## Which of the crystals of space group Cmmm comes closest to the target formation energy

We set out to find which of 12 crystals of space group Cmmm has a formation energy of -1.7017 eV/atom, within 0.1000 eV/atom, calculating the formation energy with r2SCAN in the unnamed code for one candidate at a time.

For each of the candidates, the mean nearest-neighbour distance is available from previous calculations, as shown below.

\begin{tabular}{lr}
\hline
candidate & mean nearest-neighbour distance (Å) \\
\hline
Fe6Co5Ni & 2.45 \\
ZrHfO4 & 2.09 \\
In3Pb & 3.29 \\
Al2In2SbAs2P & 2.71 \\
ZrSn2Pb3O9 & 2.17 \\
V5Sn & 2.55 \\
TaRe & 2.73 \\
Nb3Au & 2.80 \\
V2ZnAl5 & 2.64 \\
ScNbO4 & 2.00 \\
NbCo2Mo & 2.64 \\
Zr4CN3 & 2.30 \\
\hline
\end{tabular}

Earlier results for crystals of space group Cmmm show that those with a larger mean nearest-neighbour distance mostly also have a higher formation energy, and this was used to guide the choice of candidates.

We began with TaRe and obtained a formation energy of -0.2507 eV/atom.

This is too high, so we turned next to a crystal with a smaller mean nearest-neighbour distance, namely Zr4CN3, whose mean nearest-neighbour distance is 2.30 Å. It gave -1.7635 eV/atom.

With this result the sought crystal had been found, and no further candidates were examined.